This search covers 8 crystals of space group P-6m2 that contain arsenic. The goal is a Young's modulus of 75.74 GPa within 0.90 GPa, and we calculate candidates one at a time using LDA in GPAW 26.7.0. The table below lists the formation energy for each candidate, taken from earlier calculations.

```
candidate,formation energy (eV/atom)
CaLiAs,-0.96
BaNaAs,-0.75
BaAgAs,-0.79
Y4As2S3,-1.74
SrLiAs,-0.99
BaPdAs,-0.94
Y4AsPS3,-1.73
BaLiAs,-0.98
```

Among crystals of space group P-6m2 that contain arsenic, a higher formation energy has mostly gone with a lower Young's modulus in earlier results. We use that to guide the choice.

First up is BaNaAs, with a Young's modulus of 37.20 GPa.

That is too low, so a crystal with a lower formation energy is next: Y4AsPS3, whose formation energy is −1.73 eV/atom. It gives 89.33 GPa.

The result is too high, so the next formation energy should be higher. SrLiAs has −0.99 eV/atom. It gives 75.93 GPa.

That matches the target of 75.74 GPa, and the search ends after three runs.